Screening crystals that contain sulfur for a wanted value of shear modulus

The task is to pick from 13 crystals that contain sulfur one whose shear modulus is 4.4 GPa, to within 0.9 GPa. I run r2SCAN+D3(BJ) calculations in VASP for one candidate after another. Here is the formation energy of each candidate as known from earlier calculations.

```
candidate         formation energy (eV/atom)
Sr4SeS3 (Pm-3m)                        -2.51
SrS (rock salt)                        -2.55
Ga4TeSeS2 (P3m1)                       -0.63
TaMoS4 (P-6m2)                         -1.14
ZrSeS (P-3m1)                          -1.52
Ag2C2SN2O (Pm)                         -0.02
MoTeS (P6_3mc)                         -0.63
ZrHfS4 (P3m1)                          -1.88
ZrS2 (CdI2 type)                       -1.87
SiGe3S8 (I-42m)                        -0.53
Al2SeS (Cm)                            -0.87
Bi2Te2S (R-3m)                         -0.36
GaInS2 (P-6m2)                         -0.76
```

In earlier results for crystals that contain sulfur, the shear modulus is mostly lower when the formation energy is higher. This tells me which candidate to try.

For ZrHfS4, my first candidate, I obtain 23.6 GPa. The value is too high, so the next candidate is Bi2Te2S, with a higher formation energy of -0.36 eV/atom. It yields 19.0 GPa. To bring the value down I need a higher formation energy, so I calculate Ag2C2SN2O (-0.02 eV/atom) and find 5.0 GPa. The result is within the tolerance, so this is the crystal I wanted.